For CoCuAg2 (Pmm2), the task is to tune the pressure until the maximum atomic spin moment is 1.531 μB to within 0.005 μB. The calculations were done with PBEsol in GPAW 26.7.0. The calculations can only be done at 0, 3, 6, 9 and 12 GPa. Any answer has to come from that set.

The first run, at 0 GPa, gives 1.624 μB. Since the first run used an extreme setting and its value was too high, the search can only move one way from there. The next run, with 3 GPa, gave 1.598 μB. Drawing a straight line through the last two results puts the target at roughly 10.7 GPa. The closest available setting, 12 GPa, gives 1.529 μB. This one is inside the tolerance, which ends the search.